Finding the biaxial strain in the (001) plane that gives Li2PtH6 (Fm-3m) a chosen minimum direct gap

The task is to find the biaxial strain in the (001) plane at which Li2PtH6 (Fm-3m) has a minimum direct gap of 5.635 eV, give or take 0.007 eV. We use HSE06 in Quantum ESPRESSO 7.5 and try one setting after another. For these calculations we started from crystal structures that had been relaxed with r2SCAN. Only 0, +1.2, +2.4 and +3.6 % are available as settings for the runs, and any answer must be chosen from among them.

To get started, we calculate at +1.2 % and obtain 5.585 eV. This is too low, but from a single run we cannot yet tell which way to go, so we make a second run at 0 %. It gives 5.630 eV. This is close enough to 5.635 eV to count as a match, so no further runs are needed. In total we made two runs.